Mg (hcp): biaxial strain in the (10-10) plane required for a given maximum zone-centre phonon frequency without LO shift

We look for the biaxial strain in the (10-10) plane at which Mg (hcp) has a maximum zone-centre phonon frequency without LO shift of 255.6 cm⁻¹, within 3.0 cm⁻¹. The runs use PET-OMAD-S in UPET 0.3.1. Runs can be carried out at -1.5, 0, +1.5 and +3 % and at no other setting.

The search begins at 0 %, where the value is 250.3 cm⁻¹. The value lies below the target. With only one run, the direction is unknown, so -1.5 % is tried next. It yields 263.9 cm⁻¹. The search ends without a match. The neighbouring settings -1.5 % and 0 % give results on either side of 255.6 cm⁻¹, and both lie outside the tolerance. The nearer of the two is 0 % (250.3 cm⁻¹). Linear interpolation places the target at about -0.6 %.